### The substitution energy of lead-doped crystals that contain phosphorus and the search for a given value

The question was which of 16 lead-doped crystals that contain phosphorus has a substitution energy of 2.031 eV, within 0.100 eV. The substitution energy had to be calculated with MACE-MPA-0 in MACE for one candidate at a time.

The following table gives the distance to the site's neighbours of the candidates, taken from earlier calculations.

```
candidate,crystal structure,defect,mean distance to neighbours (Å)
Al3InP4,P-4m2,"Pb-doped, cell of 32 atoms",2.67
Cu6As2P3Br3,R3,"Pb-doped, cell of 28 atoms",3.12
TaNbMo2P4,Amm2,"Pb-doped, cell of 24 atoms",2.67
GaInP2,P-4m2,"Pb-doped, cell of 32 atoms",2.70
GaAlP2,P3m1,"Pb-doped, cell of 36 atoms",2.69
AlGaIn4P6,Cm,"Pb-doped, cell of 48 atoms",2.68
Al3GaAs2P2,Pm,"Pb-doped, cell of 32 atoms",2.69
TaNb3P4,C2,"Pb-doped, cell of 32 atoms",2.70
Al3AsP2,Imm2,"Pb-doped, cell of 30 atoms",2.68
Al4GaSb4P,R3m,"Pb-doped, cell of 40 atoms",2.88
Ga2In3As2P3,R3m,"Pb-doped, cell of 30 atoms",2.71
AlGa3P4,Amm2,"Pb-doped, cell of 32 atoms",2.65
GaP,zinc blende,"Pb-doped, cell of 32 atoms",2.66
MoP,WC type,"Pb-doped, cell of 36 atoms",2.64
Al3Ga3AsP5,Cm,"Pb-doped, cell of 24 atoms",2.64
GaB5As3P3,P3m1,"Pb-doped, cell of 36 atoms",2.52
```

Earlier results for lead-doped crystals that contain phosphorus show that those with a larger distance to the site's neighbours mostly have a lower substitution energy. I used this to guide the choice of candidates. Starting with Pb-doped Ga2In3As2P3, I obtained a substitution energy of 1.222 eV. This value is too low. A smaller distance to the site's neighbours was called for, so I chose Pb-doped MoP, at 2.64 Å, which gave 4.849 eV. That is too high, so I took a crystal with a larger distance to the site's neighbours next: Pb-doped GaInP2, with a distance to the site's neighbours of 2.70 Å. It gave 1.409 eV. To bring the value up, the next crystal needed a smaller distance to the site's neighbours. I took Pb-doped AlGa3P4, with 2.65 Å, and the result was 2.073 eV. This crystal is therefore the one sought, found after four runs.